# Which of the films with (11-20) faces has the wanted electron affinity

Among 11 films with (11-20) faces, one with an electron affinity of 1.64 eV is sought, within 0.10 eV. The electron affinity comes from optB88-vdW runs in CP2K, one candidate after the other. Structures had been relaxed with PBEsol before these calculations.

Each candidate's band gap is already known from earlier calculations, as listed below.

```
candidate,crystal structure,film,band gap (eV)
AlTlAsP(11-20),P3m1,8.2 Å,1.181
BaCaF4(11-20),R-3m,8.3 Å,5.617
Sc2Al3B5N10(11-20),–,"7 Å, Sc at the surface",1.914
Ga2PN(11-20),R3m,7.0 Å,0.977
SrHfBiSb(11-20),R3m,4.3 Å,0.820
ScAlN2(11-20),R-3m,9.1 Å,0.967
Ga3SbAs2(11-20),P3m1,4.1 Å,1.242
GaBSb2(11-20),P3m1,4.0 Å,0.910
KLuF4(11-20),R-3m,3.9 Å,5.889
TlBiTeSe(11-20),R3m,6.6 Å,0.219
Mg3P2(11-20),P-3m1,12.4 Å,0.922
```

Earlier results for films with (11-20) faces show that those with a larger band gap mostly have a smaller electron affinity. This guides the choice of candidate.

1. First: TlBiTeSe(11-20). Result: 4.30 eV.
2. That is too high, so the next candidate has a larger band gap: KLuF4(11-20), at 5.889 eV. It gives 1.57 eV.

The result lies within the tolerance, so this is the crystal being sought.